Calculations with r2SCAN in the unnamed code are used to determine the uniaxial strain along z at which SnTe (rock salt) has a volume per atom of 32.04 Å³, to within 0.03 Å³. It should be kept in mind that the calculations were restricted to -3, -2.5, -2, -1.5, -1, -0.5 and 0 %.

A first calculation at 0 % gives a value of 32.30 Å³. The current value is too high, and the physics offers a clear guide here: stretching a crystal usually gives it more volume. Following this, the search turns to -1.5 %, where the value is 31.82 Å³.

The last two runs, joined by a straight line, point to roughly -0.81 %. At -1 %, the closest setting available, the value is 31.98 Å³. Because the target falls between the results at -1 % and 0 %, the next choice is -0.5 %, lying in between, which returns 32.14 Å³. Between the adjacent settings -1 % and -0.5 %, the results enclose the target of 32.04 Å³, but each lies outside the tolerance, so no setting qualifies. The closest result, 31.98 Å³, comes from -1 %. A linear estimate puts the crossing at about -0.81 %.